Finding the biaxial strain in the (0001) plane that gives In2SbP (P3m1) a wanted volume per atom

We want the volume per atom of In2SbP (P3m1) to be 29.26 Å³, within 0.04 Å³, and vary the biaxial strain in the (0001) plane to get there. The calculations use LDA in VASP. The calculations are limited to -1, -0.5, 0, +0.5 and +1 %, and no other settings are possible.

At 0 % the result is 29.07 Å³. Current value: too low. Because stretching a crystal usually gives it more volume, the search moves toward +0.5 %. Result: 29.28 Å³. The result falls within the tolerance. No further runs are needed. Exactly 29.26 Å³ would correspond to about +0.452 %, interpolated between the runs.